I looked for the pressure at which the minimum direct gap of ScBiO3 (P4mm) comes to 1.736 eV, within 0.009 eV, using LDA in CP2K 2026.2. Runs are possible only at 0, 4, 8, 12 and 16 GPa.

I started at 0 GPa, which gives 2.086 eV. With the first run at the limit of the range giving a value that was too high, every remaining setting lies on one side of it. Next in line was 4 GPa, which gave 1.943 eV. A linear estimate through the last two runs gives about 9.8 GPa. 8 GPa is the nearest setting there, with 1.802 eV. Since the last step helped but not enough, the next setting is 12 GPa, which gives 1.761 eV. A straight line through the last two runs reaches the target at about 14.4 GPa. The nearest available setting is 16 GPa, which gives 1.739 eV. That is within the tolerance of the target, so the search ends here.